Among 11 crystals that contain rubidium, we look for an effective hole mass of 1.442 mₑ, within 0.070 mₑ, by computing one candidate at a time with PBEsol in Quantum ESPRESSO 7.5.

Earlier calculations provide the band gap of each candidate, listed in the following table.

```
candidate,band gap (eV)
Cs2RbI3 (P-3m1),3.673
CsRbAs2O4 (Pmc2_1),3.716
RbK3H4 (Pm-3m),2.912
Cs3RbI4 (Im-3m),3.514
Rb4IBr3 (Pm-3m),4.034
Rb4IF3 (Pm-3m),4.274
Rb2TlBiCl6 (Fm-3m),1.731
Rb4HCl3 (Imma),3.328
Rb2KBiF6 (Fm-3m),4.729
Rb4ICl3 (Pm-3m),4.324
Rb4BrCl3 (Pm-3m),4.656
```

For crystals that contain rubidium, a larger band gap mostly goes with a larger effective hole mass in earlier results. We use this trend to choose the next candidate.

1. Our first calculation, for Rb2TlBiCl6, gives 0.174 mₑ.
2. The result lies below the target, which points to RbK3H4 with its larger band gap of 2.912 eV. It yields 0.944 mₑ.
3. From a straight line through the two most recent results, the target corresponds to a band gap of about 3.676 eV. The closest remaining crystal is Cs2RbI3 (3.673 eV), with a result of 0.857 mₑ.
4. With Cs2RbI3, the value moves the wrong way, which shows that factors besides the band gap matter. We proceed with further candidates. A larger band gap should raise the result, so we calculate Rb4IF3, with 4.274 eV, and find 1.037 mₑ.
5. A larger band gap should raise the result, so we calculate Rb4BrCl3, with 4.656 eV, and find 1.489 mₑ.

This crystal is therefore the one we look for, and the search ends.